The question considered here is at which biaxial strain in the (001) plane the mean nearest-neighbour distance of Ni2PdPtGe4 (Pm) reaches 2.409 Å, to within 0.002 Å. It is answered by calculations with PBEsol in VASP. The available settings are restricted to -2.4, -1.2, 0, +1.2 and +2.4 %, and no intermediate values can be computed.

At -2.4 %, the starting point, the result is 2.378 Å. The value obtained so far is too low. Since stretching a crystal usually moves its atoms apart, the next run is made at -1.2 %, which gives 2.386 Å.

Drawing a straight line through the two most recent results, one expects the target at roughly +2.2 %. At +2.4 %, the nearest setting to this, the value is 2.409 Å. The result is thus close enough to the target, and the search is complete after three runs.

The table below records each run in the sequence in which it was performed.

```
strain (%)  mean nearest-neighbour distance (Å)
-2.4                                      2.378
-1.2                                      2.386
2.4                                       2.409
```